Among 13 crystals that contain hafnium, we want one whose effective electron mass comes to 1.78 mₑ, within 0.06 mₑ. Calculations run one candidate at a time with LDA in GPAW.

The table below lists the minimum direct gap for each candidate, taken from earlier calculations.

| candidate | minimum direct gap (eV) |
|---|---|
| ZrHf3O8 (P-4m2) | 4.3 |
| ZrHf3O8 (P-43m) | 4.3 |
| HfPtSn (half-Heusler) | 1.9 |
| BaSrHf2O6 (P4/mmm) | 3.8 |
| HfO2 (Pca2_1) | 4.5 |
| Sr2HfSnO6 (I4/m) | 4.4 |
| HfSiGePbO8 (P-1) | 1.4 |
| Hf3Si3N8 (R3) | 2.7 |
| HfRhAs (half-Heusler) | 0.5 |
| SrCaHf2O6 (Amm2) | 4.1 |
| CaHfO2F2 (R3m) | 5.5 |
| Zr3HfO8 (C222) | 4.1 |
| ZrHfIn4Si2O14 (Cm) | 2.9 |

For crystals that contain hafnium, earlier calculations suggest that the minimum direct gap and the effective electron mass tend to rise together: a larger minimum direct gap mostly means a larger effective electron mass. That guides which candidate to try. We start with ZrHf3O8 (P-4m2), which gives an effective electron mass of 0.83 mₑ. That is too low, so a crystal with a larger minimum direct gap is next: CaHfO2F2, whose minimum direct gap is 5.5 eV. It gives 3.87 mₑ. From a straight line through the last two results, the target lies at a minimum direct gap of about 4.7 eV. The best match left is HfO2, with 4.5 eV, and it gives 1.82 mₑ. So this is the one, and no further candidates need checking.